Which of 10 crystals that contain aluminium gives a minimum direct gap of 2.01 eV? We accept results within 0.10 eV. Calculations use PBE+SOC in GPAW 26.7.0, one candidate at a time. All calculations start from structures relaxed with PBEsol. The mean atomic mass is already known for every candidate. It is listed below.

| candidate | structure | mean atomic mass (u) |
|---|---|---|
| ScAlGa2N4 | P-42m | 33.4 |
| Al2InN3 | P3m1 | 35.1 |
| YScAlN3 | Imm2 | 33.8 |
| AlN | wurtzite | 20.5 |
| Al3SbAs2 | P3m1 | 58.8 |
| YAlInN3 | P3m1 | 45.5 |
| AlGa2BN4 | P-42m | 29.2 |
| AlGa2As3 | Cm | 65.2 |
| AlIn2P3 | I-4m2 | 58.3 |
| Al2BN3 | P3m1 | 17.8 |

We pick candidates using earlier results for crystals that contain aluminium. In that group, a higher mean atomic mass mostly means a smaller minimum direct gap.

The first candidate is AlN. Its minimum direct gap comes out as 4.19 eV.

This is too high. So we pick a crystal with a higher mean atomic mass: YAlInN3, at 45.5 u. It gives 1.99 eV.

This crystal meets the target of 2.01 eV within the tolerance. We stop here, after two runs.